The density of Ta2NbN3 (Cm) as a function of biaxial strain in the (001) plane

Using LDA in SIESTA 5.4.2, we search for the biaxial strain in the (001) plane that gives Ta2NbN3 (Cm) a density of 13.579 g/cm³, within a tolerance of 0.020 g/cm³. In this set of calculations, runs are possible at -2.4, -1.6, -0.8 and 0 % and nowhere in between.

Our first calculation is at 0 %, and it gives 13.136 g/cm³. So far the result is too low. We know that stretching a crystal usually lowers its density. That points us to -0.8 %, and this run gives 13.286 g/cm³. Going by a straight line through the two latest runs, the target sits at about -2.36 %. We run at -2.4 % and obtain 13.591 g/cm³. This lands close enough to 13.579 g/cm³, and we stop.

Here are all of these runs together, in the order in which we did them.

| strain (%) | density (g/cm³) |
|---|---|
| 0 | 13.136 |
| -0.8 | 13.286 |
| -2.4 | 13.591 |